The aim is the share of Se replaced by S at which KLiSe (P4/nmm) has a volume per atom of 20.95 Å³, to within 0.10 Å³. Calculations use PBEsol in VASP. Runs are restricted to 0, 25, 50, 75 and 100 %, and the search is confined to these settings.

The search begins at 0 %, with a result of 23.80 Å³. The first run used the setting at one end of the range, and its result was too high. Only settings on one side remain, so the next run used 25 %, which gave 23.13 Å³. The last step went the right way but not far enough, so 50 % comes next. It gives 22.45 Å³. Still short of the target in the right direction, the search continues at 100 %. It gives 21.02 Å³. That result is within the tolerance, and the search stops after four runs.